### Selection from crystals of space group Cm that contain oxygen by bulk modulus

Which of 10 crystals of space group Cm that contain oxygen has a bulk modulus of 75.61 GPa within 2.00 GPa? To answer this, the bulk modulus was calculated candidate by candidate using PBEsol in VASP 6.6.1. Values of the formation energy from earlier calculations are collected below for all candidates.

```
candidate,formation energy (eV/atom)
NaPTeH2O3,-1.391
Ba2CuAgO3,-1.646
KPH2SeO3,-1.545
Li4SiGeO6,-2.332
RbPTeH2O3,-1.445
Cs2BrClO6,-0.829
CsPTeH2O3,-1.450
ScAlO3,-3.236
TaNbO5,-2.830
KPTeH2O3,-1.445
```

Within crystals of space group Cm that contain oxygen, earlier results link a higher formation energy to a lower bulk modulus in most cases. The candidates were chosen on this basis. Starting with Ba2CuAgO3, the bulk modulus comes out as 48.31 GPa. To raise the result, a candidate with a lower formation energy was selected: Li4SiGeO6, with -2.332 eV/atom. It gives 76.76 GPa. With this result within the tolerance, the search is complete. It required two runs.